### Tuning the mean nearest-neighbour distance of VW4Si10 (I4/mmm) by pressure

The task is to locate the pressure at which VW4Si10 (I4/mmm) reaches a mean nearest-neighbour distance of 2.562 Å, with a tolerance of 0.001 Å. Calculations were done with PBE in Quantum ESPRESSO 7.5. Runs are available only at 0, 2, 4, 6 and 8 GPa.

At 2 GPa, the starting point, the result is 2.576 Å.

At this stage the value is too high. Given that pressure usually brings the atoms closer together, 6 GPa is the setting to try. It returns 2.562 Å.

This lies within tolerance of the target of 2.562 Å, and the search ends after two runs.